Among 13 films that contain indium, I look for one with an ionisation energy of 6.0 eV, allowing 0.1 eV either way. Each candidate is calculated separately with HSE06@PBE in GPAW 26.7.0. For the structures themselves I relied on a prior relaxation with PBEsol. I start from the band gap of each candidate, known from earlier calculations:

```
candidate          crystal structure    film  band gap (eV)
GaInS3(11-20)                    R3c   9.5 Å           1.92
In2O3(0001)                     R-3c   4.9 Å           2.66
GaInP2(110)                    I-42d   8.0 Å           1.94
InAlN2(11-20)                   P3m1   5.0 Å           1.79
Hf2In2O7(010)                   C2/m  13.5 Å           4.27
In2Si2O7(110)                   C2/m  15.6 Å           4.20
InP(110)                 zinc blende  22.8 Å           1.59
Al2GaInP4(11-20)                P3m1   3.9 Å           2.81
AlIn2N3(010)                    Imm2   5.1 Å           1.23
LiInO2(100)                 I4_1/amd   4.3 Å           3.20
AlGa3In2N6(10-10)               P31m  14.8 Å           2.40
AlIn2SbP2(100)                  Imm2   4.2 Å           2.05
In2AsP(110)                    I-42d   8.5 Å           1.65
```

Within films that contain indium, the earlier data show that a larger band gap usually means a higher ionisation energy. This guides which crystal I look at next.

1. I start with LiInO2(100), whose ionisation energy comes out as 6.6 eV.
2. Too high, so the next candidate should have a smaller band gap. I pick In2O3(0001), with 2.66 eV, which gives 6.8 eV.
3. For In2O3(0001) the result went against the rule of thumb and away from the target. This tells me that more than the band gap matters, and I go on with the search. Since the value is too high, I choose a crystal with a smaller band gap, namely GaInS3(11-20) at 1.92 eV. Its result is 7.1 eV.
4. With GaInS3(11-20) the value moved the wrong way, which shows that the band gap is not the only thing that matters. The search goes on. To bring the value down, I go to a crystal with a smaller band gap: AlIn2N3(010) (1.23 eV). It gives 5.5 eV.
5. From the last two results, a straight line suggests a band gap near 1.45 eV. I take InP(110), the nearest of those left at 1.59 eV, and obtain 5.6 eV.
6. That is too low, so I turn to a crystal with a larger band gap: InAlN2(11-20), whose band gap is 1.79 eV. It gives 6.0 eV.

With this crystal I have found the one with 6.0 eV, after six runs in all.